# Searching crystals of three elements for a target band gap

Among 11 crystals of three elements, the crystal with a band gap of 2.457 eV, within 0.100 eV, was searched for by calculating candidates individually with vdW-DF-cx in VASP 6.6.1. The crystal structures used in these calculations had previously been relaxed with HSE06.

For each candidate the mean atomic mass is already available, and the values are listed below.

```
candidate	mean atomic mass (u)
Mg3Te2Se (Immm)	67.8
InCuO2 (R-3m)	52.6
Mg6Te5Se (C2/m)	71.9
MgCN2 (P6_3/mmc)	16.1
Mg6TeSe5 (C2/m)	55.7
ZnBeTe2 (I-42d)	82.4
ScTaO4 (P2/c)	48.3
CdSiP2 (I-42d)	50.6
MgGeO3 (R-3)	29.0
TaZn2N3 (Cmc2_1)	59.0
ScVO4 (I4_1/a)	26.6
```

For crystals of three elements, previous calculations indicate that those with a higher mean atomic mass mostly have a smaller band gap, and the next candidate was chosen on this basis. For the first candidate, Mg6Te5Se, the calculation gave 0.634 eV. Since the value was too low, ScTaO4 was calculated next, its mean atomic mass of 48.3 u being lower. The result was 4.136 eV. A straight line through the last two results places the target at a mean atomic mass of about 59.6 u. Of the remaining candidates, TaZn2N3 (59.0 u) comes closest, and it gave 2.390 eV. This crystal thus satisfies the target of 2.457 eV and concludes the search.